**Searching crystals of space group Imma for a chosen formation energy**

Among 12 crystals of space group Imma, we search for one whose formation energy equals -3.7000 eV/atom to within 0.1000 eV/atom. Each candidate is calculated in turn with LDA in CP2K 2026.2. For each candidate, the table below lists the volume per atom obtained in earlier calculations.

| candidate | volume per atom (Å³) |
|---|---|
| TiHgO3 | 11.0 |
| Si2C | 11.9 |
| Pb4Se3S | 26.3 |
| Pb2C | 22.7 |
| Ge2C | 14.6 |
| MgZnGeS4 | 19.0 |
| MgGaInO4 | 11.5 |
| GaInCdO4 | 12.4 |
| YAlO3 | 9.7 |
| Ge4Se3S | 20.3 |
| Sn2C | 19.7 |
| MgZnSe2 | 19.1 |

Within crystals of space group Imma, earlier results link a larger volume per atom to a higher formation energy in most cases, which offers a guide for the search.

1. A first calculation on Ge4Se3S yields -0.2391 eV/atom.
2. Since the value is too high, we move to a crystal with a smaller volume per atom, namely TiHgO3 at 11.0 Å³. Its result is -2.1770 eV/atom.
3. Being above the target, this result leads us to YAlO3, which has a smaller volume per atom of 9.7 Å³. The calculation returns -3.7107 eV/atom.

The search thus ends with this crystal, which matches the target of -3.7000 eV/atom within the tolerance. In total it took three runs.